For SiC (Pnnm), the pressure was sought at which the volume per atom equals 9.787 Å³, within 0.020 Å³. The answer was obtained from Tersoff calculations in LAMMPS. The answer has to be looked for among 0, 4, 8, 12 and 16 GPa, since runs are possible at these settings only.

A first run was made at 0 GPa and gave 10.262 Å³. Because the result so far was too high and pressure lowers the volume per atom, 4 GPa was chosen next. It gave 10.107 Å³. A linear estimate from the last two runs puts the target at about 12.3 GPa, so the nearest setting available, 12 GPa, was used next. It gave 9.895 Å³. A straight line through the last two results gives about 16.1 GPa for the target. The nearest available setting is 16 GPa, which gave 9.795 Å³. With this result the target of 9.787 Å³ is reached within the tolerance, and the search was ended after four runs.